Which of the crystals of space group Pm that contain nitrogen reaches a given formation energy

This part of the data set asks which of 10 crystals of space group Pm that contain nitrogen has a formation energy of -0.2531 eV/atom, within 0.0400 eV/atom. The formation energy is calculated for one candidate at a time with PBE in SIESTA.

Earlier calculations give the volume per atom for every candidate, as shown in the following table.

| candidate | volume per atom (Å³) |
|---|---|
| Al2GaInN4 | 12.3 |
| ScAl2InN4 | 12.8 |
| TaNb4C2N3 | 11.2 |
| In4SbAs2N | 27.6 |
| In8Sb3N5 | 24.3 |
| Al4SbAs2N | 21.1 |
| HfGe5N8 | 13.7 |
| ScGa2InN4 | 13.6 |
| ScAlGaInN4 | 13.2 |
| Ge2SiN4 | 12.2 |

Among crystals of space group Pm that contain nitrogen, earlier results suggest that a larger volume per atom mostly goes with a higher formation energy. The search uses this to choose the next candidate.

Ge2SiN4 is calculated first, with a result of -0.3990 eV/atom.

Too low, so the next choice is HfGe5N8, whose volume per atom is larger (13.7 Å³). The result is -0.2744 eV/atom.

It matches the target of -0.2531 eV/atom, so the search ends here.